We search 12 crystals that contain magnesium for a minimum direct gap of 3.03 eV. The tolerance is 0.30 eV. Candidates are calculated one at a time with HSE06 in VASP. The atomic positions and cells had already been relaxed with PBE+D3(BJ). The table gives the known mean atomic mass of each candidate:

```
candidate   structure  mean atomic mass (u)
MgAl2Se2S2       R-3m                  42.9
Mg2BrCl3         C2/m                  39.1
MgAl2SnO6       P-3m1                  29.3
MgB2H8          P-3m1                   4.9
Li2MgO2         P-3m1                  14.0
MgTiO3           P4mm                  24.0
MgCdCl4          C2/m                  46.4
Mg2AsBr          P3m1                  50.9
MgH2O2          P-3m1                  11.7
MgZnAsCl         P3m1                  50.0
MgCl2            R-3m                  31.7
MgSnO2           I4mm                  43.8
```

For crystals that contain magnesium, mean atomic mass and minimum direct gap tend to move in opposite directions. A higher mean atomic mass mostly means a smaller minimum direct gap. This trend steers the search. The first candidate is MgB2H8. Its minimum direct gap comes out as 6.15 eV. Above the target, so we move to a higher mean atomic mass. MgTiO3 (24.0 u) yields 4.97 eV. We are above the target. We pick a crystal with a higher mean atomic mass. That is MgCl2, with 31.7 u, and it gives 6.99 eV. The result for MgCl2 moved away from the target, against the rule of thumb. So the mean atomic mass is not all that counts. The search continues. We are above the target. We pick a crystal with a higher mean atomic mass. That is Mg2AsBr, with 50.9 u, and it gives 0.28 eV. Linear estimate from the last two results: mean atomic mass about 43.0 u. Closest remaining candidate MgAl2Se2S2 (42.9 u) gives 3.42 eV. The linear estimate from the last two results is a mean atomic mass of about 43.9 u. Among the remaining candidates, MgSnO2 is nearest, with 43.8 u. The result is 3.02 eV. The target was 3.03 eV. This crystal meets it, so the search stops here.